The task is set for Cs2TiGe3O9 (P6_3/m). At which biaxial strain in the (0001) plane does its strain normal to the plane come to 0.9 %, within 0.1 %? Calculations with PET-MAD-S 1.6 in UPET 0.3.1 are used to answer this. Runs are possible only at -1.5, -0.75, +0.75 and +1.5 %.

First, -0.75 % is tried. It gives 0.4 %. -1.5 % is chosen next. The reason is that the current value is too low and a crystal that is stretched in a plane usually gets thinner across it. The run at -1.5 % gives 0.9 %. The tolerance is met, so no further runs are needed.